# Biaxial strain in the (100) plane needed to reach a target volume per atom in Cd3Te2Se (C222)

We look for the biaxial strain in the (100) plane at which the volume per atom of Cd3Te2Se (C222) equals 29.909 Å³, allowing a tolerance of 0.060 Å³. The answer comes from calculations with MACE-MPA-0 in MACE. Keep in mind that runs exist only for -4.5, -3, -1.5 and 0 %, so the answer must be one of these settings.

The search starts at 0 %, and the value there is 30.292 Å³.

The value so far is too high. Since stretching a crystal usually gives it more volume, the next setting to try is −1.5 %, which gives 29.883 Å³.

Since this lies within the tolerance, the search is finished.